The aim of this part of the work was to locate the shear strain between [001] and [100] for which the minimum direct gap of BaSrZr2O6 (P4/mmm) equals 3.34 eV within a tolerance of 0.03 eV. The calculations were carried out with PBE in CP2K 2026.2. The structures entering the calculations were taken from an earlier relaxation with PBEsol. Since runs are possible only at 0, +2.25, +4.5 and +6.75 %, the answer is restricted to these values.

An initial calculation at 0 % yields 3.52 eV. With the first run at the edge of the range giving too high a value, the search could continue in one direction only, and the run at +2.25 % then gave 3.41 eV.

Drawing a straight line through the last two points suggests that the target is reached at roughly +3.7 %. At the nearest available setting, +4.5 %, the calculation yields 3.28 eV. The search ended without a suitable setting. The results for the neighbouring settings +2.25 % and +4.5 % bracket the target of 3.34 eV, but neither lies within the tolerance. The closer of the two is +4.5 %, at 3.28 eV, and linear interpolation between them places the target at about +3.5 %.